### Finding the pressure that sets the lattice parameter c of CuBiAsCl (R3m)

We wish to know the pressure at which the lattice parameter c of CuBiAsCl (R3m) comes to 24.428 Å, give or take 0.040 Å. Calculations with MACE-MPA-0+D3(BJ), carried out in MACE, will settle the question. The settings at which a run can be made are 0, 1, 2, 3 and 4 GPa, and none besides.

A first calculation at 0 GPa yields 25.308 Å. It is known that pressure usually shortens the lattice parameters. With the present result too high, that points us towards 1 GPa, and the calculation there gives 24.643 Å. Not far enough yet, although the direction is right. A run further on, at 3 GPa, returns 24.334 Å. From a linear estimate, about 2.4 GPa should hit the target. The closest available setting is 2 GPa, and its result is 24.422 Å. This lies within the tolerance, so we are finished after four runs.